## Finding the pressure at which GeO2 (Pa-3) reaches a target band gap

The question: at which pressure does the band gap of GeO2 (Pa-3) reach 1.47 eV, within 0.03 eV? We answer it with PBE calculations in Quantum ESPRESSO 7.5. Before these calculations, the structures had been relaxed with PBEsol. Runs are possible only at 0, 3, 6 and 12 GPa.

The first run is at 12 GPa. It gives 1.72 eV.

The first run used the setting at one end of the range, and its value came out too high. Only settings on one side remain, so 3 GPa is next. It gives 1.31 eV.

The linear estimate from the last two runs is about 6.5 GPa. We take 6 GPa, the closest available setting. The result is 1.45 eV.

That is close enough to 1.47 eV. We stop here.

Table of runs, in the order made:

| pressure (GPa) | band gap (eV) |
|---|---|
| 12 | 1.72 |
| 3 | 1.31 |
| 6 | 1.45 |